The question is which pressure brings the mean nearest-neighbour distance of Li2ScRhO4 (P-3m1) to 1.818 Å, within 0.002 Å. Calculations with SevenNet-0+D3(BJ) in SevenNet 0.13.0 answer it. The available settings are 0, 2.5, 5 and 7.5 GPa. No others can be run.

Run one is at 0 GPa. It gives 1.866 Å. So far the result is too high. Since pressure usually brings the atoms closer together, the next setting is 2.5 GPa. It gave 1.849 Å. A straight line through the last two results points to roughly 7.1 GPa. The next run uses 7.5 GPa, the nearest setting. It yields 1.819 Å. The search is done. The setting 7.5 GPa gives 1.819 Å, which meets the target.